Among 12 crystals of space group P6_3/mmc, the one with a volume per atom of 12.8 Å³, within 1.0 Å³, was sought. The volume per atom was calculated for one candidate at a time with r2SCAN in GPAW.

Known values of mean atomic mass for the candidates are given in the table.

| candidate | mean atomic mass (u) |
|---|---|
| PbTe | 167.40 |
| Al5Co2 | 36.11 |
| KZnP | 45.15 |
| TiAlAg | 60.91 |
| YOs2 | 156.46 |
| Sc2In | 68.24 |
| GeTe | 100.11 |
| BaTiS3 | 56.28 |
| BaAgAs | 106.71 |
| Ti2CdC | 55.04 |
| Mg3In | 46.93 |
| SnTe | 123.16 |

For crystals of space group P6_3/mmc, earlier results indicate that the volume per atom is mostly larger where the mean atomic mass is higher. This was taken into account when the candidates were chosen.

The search was begun with Mg3In, for which 22.1 Å³ was obtained. The target having been exceeded, Al5Co2 was chosen for its lower mean atomic mass of 36.11 u. Its calculation gave 13.5 Å³. Since the result corresponds to the target of 12.8 Å³, this crystal was taken as the one sought.